Task for VMo3S8 (P-6m2): tune the pressure until the density hits 4.93 g/cm³, within 0.02 g/cm³. All runs use rev-vdW-DF2 in VASP 6.6.1. We can run the calculations only at 0, 1.5, 3 and 4.5 GPa.

The run at 4.5 GPa gives 5.03 g/cm³.

The current value is too high. Because pressure raises the density, the search continues with 1.5 GPa and gets 4.81 g/cm³.

From the last two runs a straight line gives roughly 3.1 GPa. We take 3 GPa as the nearest setting. Result: 4.93 g/cm³.

That lies close enough to 4.93 g/cm³, and the search ends after three runs.